Among 8 crystals that contain niobium, we look for a density of states near the Fermi level of 1.5 states/eV per atom, within 0.1 states/eV per atom. Calculations with PBEsol in Quantum ESPRESSO test the candidates one after another.

From earlier calculations, we already have the mean nearest-neighbour distance for each candidate:

\begin{tabular}{lr}
\hline
candidate & mean nearest-neighbour distance (Å) \\
\hline
TaNbS5 (I4mm) & 2.3098 \\
ZrNb (P2\_1/m) & 2.8253 \\
NbS (NiAs type) & 2.4987 \\
Nb4Te3 (R-3m) & 2.7861 \\
NbGaCo2 (P4/mmm) & 2.4996 \\
TiNbV2Si4 (Pmmm) & 2.4926 \\
HfNbCrN3 (P3m1) & 2.1368 \\
HfNbC2 (I4\_1/amd) & 2.2581 \\
\hline
\end{tabular}

A rule from earlier results applies to crystals that contain niobium. Those with a larger mean nearest-neighbour distance mostly have a higher density of states near the Fermi level. So the mean nearest-neighbour distance guides the choice.

For Nb4Te3, the first candidate, the calculation gives 1.1 states/eV per atom.

Below target, so the search turns to a larger mean nearest-neighbour distance. ZrNb has 2.8253 Å and gives 1.5 states/eV per atom.

With 1.5 states/eV per atom, ZrNb meets the target. In total, two runs were made.